## Finding a target degree of spin polarisation near the Fermi level among crystals that contain vanadium

Among 8 crystals that contain vanadium, we want one whose degree of spin polarisation near the Fermi level is 21 %, within 2 %. The degree of spin polarisation near the Fermi level comes from PW91 calculations in VASP, one crystal at a time.

Earlier calculations give the mean nearest-neighbour distance of each candidate. The table lists them.

```json
[
  {"candidate": "VCo2Si (Heusler)", "mean nearest-neighbour distance (Å)": 2.46},
  {"candidate": "VFe2Si (Heusler)", "mean nearest-neighbour distance (Å)": 2.44},
  {"candidate": "VOs2Si (Heusler)", "mean nearest-neighbour distance (Å)": 2.60},
  {"candidate": "VMn2Si (Heusler)", "mean nearest-neighbour distance (Å)": 2.45},
  {"candidate": "VCo2Sn (Heusler)", "mean nearest-neighbour distance (Å)": 2.61},
  {"candidate": "VSnPbC (P3m1)", "mean nearest-neighbour distance (Å)": 2.24},
  {"candidate": "Li2VF6 (P-31m)", "mean nearest-neighbour distance (Å)": 1.91},
  {"candidate": "ZrHfVO6 (P3m1)", "mean nearest-neighbour distance (Å)": 2.11}
]
```

This rule holds for crystals that contain vanadium in earlier results: if the mean nearest-neighbour distance is larger, the degree of spin polarisation near the Fermi level is mostly lower. It guides the search. First we calculate VSnPbC. Its degree of spin polarisation near the Fermi level is 52 %. The result is too high, so we go to a larger mean nearest-neighbour distance. The next candidate is VCo2Si (mean nearest-neighbour distance 2.46 Å). We get 21 %. This matches the target of 21 %. The search ends here.